### Searching point defects in crystals that contain scandium for a chosen defect formation energy

Out of 11 point defects in crystals that contain scandium, one with a defect formation energy of 3.72 eV is sought, within 0.30 eV. Each candidate is calculated in turn with SevenNet-l3i5 in SevenNet.

Known values of the outward shift of the neighbours, from earlier calculations, are listed for each candidate below.

```
candidate,crystal structure,defect,mean outward shift of neighbours (Å)
Sc3AlN4,C2/m,"Al-on-Sc antisite (site 1 of 2), cell of 32 atoms",-0.078
ScTiCo4,F-43m,"Ti vacancy, cell of 23 atoms",-0.004
YSc2InN4,C2/m,"N vacancy (next to 2 In, 3 Sc and 1 Y), cell of 31 atoms",0.019
MgScGaO4,Imma,"O vacancy (next to 2 Ga, 1 Mg and 1 Sc), cell of 27 atoms",-0.001
Sc7AlN8,C2/m,"Sc vacancy (site 1 of 4), cell of 31 atoms",0.138
Sc4InN5,C2/m,"N vacancy (next to 2 In and 4 Sc), cell of 29 atoms",0.033
LuMg6Sc,P-6m2,"Mg vacancy (site 2 of 2), cell of 23 atoms",-0.011
Sc3InN4,C2/m,"Sc vacancy (site 1 of 4), cell of 31 atoms",0.159
Y2ScAlO6,R3,"Y vacancy (site 2 of 2), cell of 39 atoms",0.305
Sc2MnSe4,spinel,"Mn vacancy, cell of 27 atoms",0.026
ScN,rock salt,"Sc vacancy, cell of 31 atoms",0.117
```

For point defects in crystals that contain scandium, earlier results show that the defect formation energy is mostly higher where the outward shift of the neighbours is larger. This helps in choosing which candidate to try.

1. The Mg vacancy in LuMg6Sc is calculated first. The result is 1.11 eV.
2. Too low. The search moves to a larger outward shift of the neighbours and takes the N vacancy in Sc4InN5 (0.033 Å). Its result is 2.28 eV.
3. The last two results, on a straight line, point to an outward shift of the neighbours of about 0.087 Å. Among those left, the Sc vacancy in ScN is closest with 0.117 Å. Its result is 8.38 eV.

Given the rule of the search and the results of three runs, the wanted outward shift of the neighbours should be between 0.033 Å and 0.117 Å. No candidate that has not yet been tried has a value in that span, so the search ends without a match. The best result was 2.28 eV, for the N vacancy in Sc4InN5.